Search among crystals of the WC type for a target mean nearest-neighbour distance

Sought: one of 12 crystals of the WC type with a mean nearest-neighbour distance of 2.606 Å, within 0.020 Å. Candidates are calculated one at a time with optB88-vdW in CP2K. For all candidates the mean atomic mass is known and listed below.

| candidate | mean atomic mass (u) |
|---|---|
| VN | 32.47 |
| WN | 98.92 |
| WSi | 105.96 |
| VS | 41.50 |
| MoP | 63.46 |
| NbN | 53.46 |
| PtRu | 148.07 |
| TaAs | 127.94 |
| NbC | 52.46 |
| TaC | 96.48 |
| NbAs | 83.91 |
| TiS | 39.96 |

The choice is guided by earlier results for crystals of the WC type: a higher mean atomic mass usually comes with a larger mean nearest-neighbour distance.

NbC is calculated first and gives 2.287 Å. The value falls short of the target, so the next candidate has a higher mean atomic mass. WSi, at 105.96 u, gives 2.530 Å. The last two results, joined by a straight line, suggest a mean atomic mass of about 122.69 u. The nearest candidate still available is TaAs at 127.94 u. It gives 2.640 Å. No candidate was found for the target of 2.606 Å. The expected mean atomic mass lies between 105.96 u and 127.94 u, as set by the results and the search rule, and no untried candidate has a value there. TaAs came closest, with 2.640 Å.